We sought the biaxial strain in the (010) plane at which the volume per atom of Si3GeSn4 (Pmm2) reaches 28.53 Å³, within 0.10 Å³, using rSCAN calculations in VASP 6.6.1. Runs are available at -2.4, -1.2, 0, +1.2 and +2.4 % and at no other settings.

At 0 %, the calculated value is 27.58 Å³. The value obtained so far is too low. Since stretching a crystal usually gives it more volume, the next run was made at +1.2 %, which gives 28.09 Å³. From the last two runs, a linear estimate puts the target at approximately +2.2 %. At +2.4 %, the closest available setting, the value is 28.57 Å³. This meets the target within the tolerance, and the search is therefore complete.